### Finding the right electron affinity among films with (001) faces

The task is to find, among 14 films with (001) faces, one with an electron affinity of 3.756 eV, give or take 0.100 eV. Candidates are calculated one by one with HSE06@PBE in GPAW 26.7.0. Before any of these values were calculated, the structures were relaxed using PBEsol. Here are the candidates alongside their band gap, as found in earlier calculations.

```
candidate       crystal structure                    film  band gap (eV)
Na2S(001)                    Pnma                   4.2 Å            2.5
Na2CdSnS4(001)              I-42m                  13.1 Å            1.6
BaSeS3(001)                P2_1/m                  13.6 Å            2.0
LaNbO4(001)                I4_1/a                   8.6 Å            6.0
Si(001)                      C2/m        17.3 Å, H-capped            1.4
PbSe(001)               rock salt                  15.3 Å            1.0
Al2Si2O7(001)                C2/c                  13.2 Å            6.6
PbS(001)                rock salt                  11.8 Å            1.6
Te3Se2O10(001)                  –  9 Å, Se at the surface            3.8
BiPO4(001)                   Cmcm                  14.4 Å            5.3
Si2Te3O10(001)                  –  9 Å, Si at the surface            4.9
ZrNF(001)                  P2_1/c                  10.6 Å            2.5
Na5Br2Cl3(001)               C2/m                  12.8 Å            5.7
CsCl(001)               rock salt                   3.5 Å            5.6
```

Among films with (001) faces, a larger band gap has usually gone together with a smaller electron affinity. That pattern steers the search. Beginning with LaNbO4(001), we obtain an electron affinity of 2.049 eV. That is too low, so the next candidate should have a smaller band gap: Te3Se2O10(001), with 3.8 eV. It gives 3.389 eV. Too low, so we turn to a smaller band gap, choosing Na2S(001) (2.5 eV), which gives 1.294 eV. Contrary to the rule of thumb, Na2S(001) takes us further from the target, a reminder that the band gap is not the whole story. We carry on. To bring the value up, the next choice has a smaller band gap: PbSe(001), at 1.0 eV, giving 3.673 eV. With that result, the search has found its crystal, after four runs.